## Searching among films that contain tellurium for a chosen electron affinity

To find which of 11 films that contain tellurium reaches an electron affinity of 3.665 eV within 0.030 eV, candidates are calculated in turn with PBE in GPAW 26.7.0.

For each candidate, the band gap has been computed before. The following table lists these values.

| candidate | crystal structure | film | band gap (eV) |
|---|---|---|---|
| PtTeSe(11-20) | P-3m1 | 3.9 Å | 0.3 |
| BiSb3Te4Se2(010) | Cm | 8.4 Å | 1.0 |
| Zn3Te2O(10-10) | – | 11 Å, O at the surface | 0.6 |
| SnPbTeS(010) | Cm | 6.6 Å | 0.5 |
| Tl2CdSnTe4(100) | I-42m | 8.7 Å | 1.1 |
| Hg3TeSeS(11-20) | P3m1 | 4.5 Å | 1.2 |
| Al2TeC(11-20) | – | 7 Å, Te at the surface | 0.8 |
| GeTe(11-20) | R3m | 4.2 Å | 0.5 |
| SrTe2(001) | Pa-3 | 4.0 Å | 1.4 |
| CdSnTe3(11-20) | R3m | 4.4 Å | 1.1 |
| ZnTe(10-10) | – | 11 Å, Te at the surface | 1.6 |

In earlier results for films that contain tellurium, candidates with a larger band gap have mostly had a smaller electron affinity. This is used here to narrow the choice.

1. The search starts with PtTeSe(11-20). Its calculated electron affinity is 4.419 eV.
2. The result lies above the target, so the next choice is Tl2CdSnTe4(100), with a larger band gap of 1.1 eV. This gives 4.334 eV.
3. To bring the value down toward the target, we move to a larger band gap with ZnTe(10-10), whose band gap is 1.6 eV. Its result is 3.651 eV.

Its result matches the target of 3.665 eV within the tolerance, so the search stops after three runs with this crystal.